Calculations with LDA in VASP 6.6.1 were used to determine the biaxial strain in the (010) plane for which Si3GeSnC3 (Pm) reaches a mean nearest-neighbour distance of 1.9634 Å, within 0.0010 Å. The available runs are restricted to -2.4, -1.6, -0.8 and 0 %, and intermediate settings were not computed.

At 0 %, the starting point, the result is 1.9670 Å. The value so far is too high, and since stretching a crystal usually moves its atoms apart, the next run moved to −1.6 %, which gave 1.9520 Å. With the target between the values at −1.6 % and 0 %, we tried −0.8 %, between the two, which yields 1.9596 Å. The search ends without a match. The settings −0.8 % and 0 % are neighbours, and the target of 1.9634 Å falls between their results, yet both miss the tolerance. The closest result, 1.9670 Å, comes from 0 %. Interpolating linearly between the two suggests about −0.39 %.